**Strain along [11-20] under uniaxial stress as a route to a target volume per atom in Sc3Al2N5 (R-3m)**

Calculations with PET-OMat-S in UPET 0.3.1 are used to find at which strain along [11-20] under uniaxial stress the volume per atom of Sc3Al2N5 (R-3m) comes to 10.340 Å³, within 0.006 Å³. Runs could be performed at -0.75, 0, +0.75 and +1.5 % and at no other settings.

A first calculation at -0.75 % gives 10.254 Å³. The value so far was too low. Since stretching a crystal usually gives it more volume, the next run moved to 0 %, which gave 10.294 Å³. By a linear estimate from the last two runs, the target lies at about +0.86 %. At +0.75 %, the nearest setting available, the value is 10.338 Å³. That result is within the tolerance, and no further runs were needed.